Searching crystals of space group P-4m2 for a crystal with a wanted elastic constant C13

We search 10 crystals of space group P-4m2 for one with an elastic constant C13 of 54.38 GPa (to within 4.00 GPa), calculating candidates one by one with PET-MAD-S 1.6 in UPET. Earlier calculations give the volume per atom of each candidate, listed below.

\begin{tabular}{lr}
\hline
candidate & volume per atom (Å³) \\
\hline
RbMgInP2 & 30.724 \\
GaCuSe2 & 21.845 \\
MgHgSe2 & 27.995 \\
SnPb3 & 39.754 \\
TaW7 & 16.416 \\
Hg4Te3S & 33.020 \\
GaAlN2 & 10.905 \\
MgCdSe2 & 27.482 \\
MgZnCd2Te4 & 33.029 \\
MgZnSe2 & 24.472 \\
\hline
\end{tabular}

For crystals of space group P-4m2, earlier results suggest that the elastic constant C13 is mostly lower where the volume per atom is larger, and the search follows this trend. RbMgInP2 comes first, and its elastic constant C13 is 14.20 GPa. The result is below the target. Next is GaCuSe2, with a smaller volume per atom of 21.845 Å³, giving 52.96 GPa. With this result the crystal meets the target of 54.38 GPa, and we stop after two runs.